The search covers 11 crystals that contain silicon. The target is a formation energy of −1.2992 eV/atom with a tolerance of 0.1000 eV/atom, and each candidate is calculated singly with AM05 in SIESTA. The starting point is the volume per atom of each candidate, taken from earlier calculations. The table lists them.

| candidate | volume per atom (Å³) |
|---|---|
| Ca3SiO (Imma) | 20.441 |
| Mg3ZnSi2O8 (R-3m) | 9.590 |
| Si3PbC4 (P3m1) | 12.250 |
| Si2Ge3Pb (I-4m2) | 24.763 |
| Si5GeSn2 (P1) | 23.979 |
| SiGePb2O8 (Pm) | 11.577 |
| LiAlSi (half-Heusler) | 17.291 |
| NbSiC2 (P3m1) | 12.219 |
| MgSiN2 (Pna2_1) | 10.806 |
| HfSi2GeO8 (Cm) | 10.575 |
| SiGe (R3m) | 21.807 |

Among crystals that contain silicon, the volume per atom and the formation energy mostly rise together, according to earlier results. The search uses this relation. The first candidate is HfSi2GeO8. Its formation energy comes out as −2.4403 eV/atom. The value falls short of the target, so the search moves to a larger volume per atom. The next candidate, LiAlSi, has 17.291 Å³. It yields −0.1612 eV/atom. A straight line through the last two results puts the target at a volume per atom of about 13.938 Å³. Of the remaining candidates, Si3PbC4 comes nearest, with 12.250 Å³. It gives 0.4090 eV/atom. The rule of thumb fails for Si3PbC4, whose result lies further from the target. Other factors besides the volume per atom must play a role. The search proceeds. Since the result is too high, a candidate with a smaller volume per atom is chosen. SiGePb2O8 has a volume per atom of 11.577 Å³ and gives −1.2676 eV/atom. With this result the sought crystal is found. The search is complete.